## Searching among crystals that contain titanium for a chosen transverse speed of sound

To find which of 11 crystals that contain titanium reaches a transverse speed of sound of 2.4 km/s within 0.1 km/s, candidates are calculated in turn with HSE06 in the unnamed plane-wave code. The mean atomic mass is already known for each candidate and is listed in the following table.

| candidate | structure | mean atomic mass (u) |
|---|---|---|
| TiO2 | rutile | 27 |
| ZrTiAg | P4/nmm | 82 |
| TiNbMo2 | F-43m | 83 |
| Ti2Zn | P6_3/mmc | 54 |
| ZrTiNi2Ge2 | P-4m2 | 67 |
| TiNi3 | Cu3Au type | 56 |
| Ti3N | P6_322 | 39 |
| TiNiGe | half-Heusler | 60 |
| TiAl5Ir | P4/mmm | 54 |
| TiGe3N4O2 | P1 | 35 |
| Ti7NbC4 | R3m | 40 |

Earlier results for crystals that contain titanium show that those with a higher mean atomic mass mostly have a lower transverse speed of sound. This trend guides the choice of the next candidate. For TiO2, the first candidate, the result is 5.4 km/s. Since the last result is too high, TiNbMo2 is chosen next for its higher mean atomic mass of 83 u. The calculation gives 2.4 km/s. The result falls within the tolerance, so this crystal is the one sought, found after two runs.